My aim was to find the biaxial strain in the (001) plane for which the volume per atom of CdHgTeS (Pmm2) comes to 30.42 Å³ with an accuracy of 0.02 Å³. I did this with PBE+D4 in CP2K. The settings available to me were -1, 0, +1 and +2 %, and no others.

My first run, at 0 %, gave 30.30 Å³.

Because stretching a crystal usually gives it more volume, and my value was too low, I tried +1 % next and obtained 30.43 Å³. The result is within the tolerance, which ended the search after two runs.